Looking for the strain along [110] under uniaxial stress that puts the band gap of ZrHfN2F2 (P-4m2) at 3.15 eV to within 0.01 eV, using PBE calculations in GPAW 26.7.0. The available settings are limited to 0, +1, +2 and +3 %, and the answer must be sought among these.

First run at 0 %: 3.36 eV. Since the first run already used an extreme setting and its value was too high, the search can only move one way. +1 % is next and gives 3.32 eV.

The last step went the right way but not far enough, so we went on to +2 %. It gives 3.25 eV. Drawing a straight line through the last two points puts the target near +3.4 %. So next is +3 %: 3.15 eV. That matches 3.15 eV within the tolerance. Search finished.